**Screening crystals that contain aluminium by formation energy**

The search covers 10 crystals that contain aluminium and looks for a formation energy of -2.877 eV/atom ± 0.050 eV/atom. Each candidate gets its own PBEsol calculation in Quantum ESPRESSO 7.5. From earlier calculations, the candidates have the following volumes per atom:

\begin{tabular}{lr}
\hline
candidate & volume per atom (Å³) \\
\hline
AlIn2Cu3O6 (C2/m) & 12.3 \\
AlIn5As2P4 (P3m1) & 25.4 \\
InAlN2 (Cmmm) & 10.5 \\
AlGaOs4O8 (F-43m) & 11.0 \\
MnAlCoSi (F-43m) & 10.9 \\
AlGaIn4P6 (Cm) & 23.5 \\
Cr3AlB4 (Pmmm) & 8.5 \\
AlSb3As3P (Pm) & 23.0 \\
Al2O3 (Cmcm) & 8.1 \\
TiAl2Cu (R3m) & 14.8 \\
\hline
\end{tabular}

The choice follows a trend seen in earlier results for crystals that contain aluminium. Those with a larger volume per atom mostly have a higher formation energy.

The first calculation treats AlGaOs4O8 and yields -0.693 eV/atom. That is too high, so the next candidate has a smaller volume per atom: Al2O3, at 8.1 Å³. It gives -2.857 eV/atom. This crystal is the one the search looks for, and the search ends after two runs.